The aim is to identify the share of Sn replaced by C for which the mean nearest-neighbour distance of Ge3Sn (P3m1) equals 2.44 Å to within 0.04 Å. This is addressed by calculations with CP2K 2026.2 at the PBEsol level. The settings accessible to the calculations are restricted to 0, 33.3, 50, 83.3 and 100 %.

Starting at 100 %, the calculation yields 2.16 Å.

A value that was too low was obtained at the extreme setting used first, so that only one side of the range was left to be searched. The calculation with 83.3 % gave 2.20 Å.

Although the last step was in the correct direction, it was too small. A run at 33.3 %, further along, yields 2.34 Å.

The change moved the result towards the target without reaching it, so the setting is advanced further to 0 %. This gives 2.56 Å.

The target of 2.44 Å lies between the results for 0 % and 33.3 %, which are neighbouring settings, but neither result is within the tolerance. The closest is 33.3 %, with 2.34 Å. Linear interpolation between the two results reaches the target at about 18 %.